To identify which of 13 crystals that contain scandium had a mean nearest-neighbour distance of 2.3008 Å within 0.0300 Å, the candidates were calculated individually with PBEsol in VASP 6.6.1.

The following table gives the mean atomic mass of each candidate, which was known before the search began.

```
candidate	mean atomic mass (u)
Sc3InN4 (Pmm2)	38.21
Sc3Ta3AlGaN2 (Amm2)	80.24
Sc3In3WO12 (R3)	45.01
ScAlCu2O4 (C2/m)	32.88
ScGaIn2As4 (P3m1)	80.50
ScTaPb2 (Amm2)	160.08
Sc2Al2InN5 (I4/mmm)	32.87
ErScC4 (Pmmm)	43.38
LaScO3 (P3m1)	46.37
ScTaSn2O6 (Pmm2)	55.93
La2ScInO6 (P2_1/c)	53.36
Sc3Al4GaN8 (Cm)	26.54
ScCrO3 (R3c)	28.99
```

In earlier results for crystals that contain scandium, crystals whose mean atomic mass was higher mostly also had a larger mean nearest-neighbour distance. Candidates were chosen with this in mind. The first candidate was ScGaIn2As4, whose mean nearest-neighbour distance came out as 2.5649 Å. To lower the result, a candidate with a lower mean atomic mass was selected, namely LaScO3 (46.37 u). It gave 2.1798 Å. By a linear estimate from the two latest results, the target corresponds to a mean atomic mass of about 57.09 u. The closest remaining candidate, ScTaSn2O6 at 55.93 u, yielded 2.0252 Å. Against the expected tendency, ScTaSn2O6 gave a value further from the target, so the mean atomic mass could not account for everything. As the value fell short of the target, the next candidate was Sc3Ta3AlGaN2, whose mean atomic mass was higher at 80.24 u. The result was 2.2886 Å. This result identified the crystal that had been sought, after four runs.